Goal: find the biaxial strain in the (111) plane at which the minimum direct gap of BaSnO3 (cubic perovskite) reaches 3.66 eV, within 0.02 eV. We run GLLB-SC calculations in GPAW. The structures come from an earlier relaxation with HSE06, a different method from the one used here. The only settings we can calculate are -3, -2, -1 and 0 %.

Starting point 0 %. Result: 3.37 eV. At the extreme setting tried first, the value is too low, so only one direction is open. The next run takes -1 % and returns 3.53 eV. We fit a straight line to the last two runs, which hits the target near -1.8 %. The run at -2 %, closest to that, gives 3.67 eV. The value is close enough to 3.66 eV, so the search closes after three runs.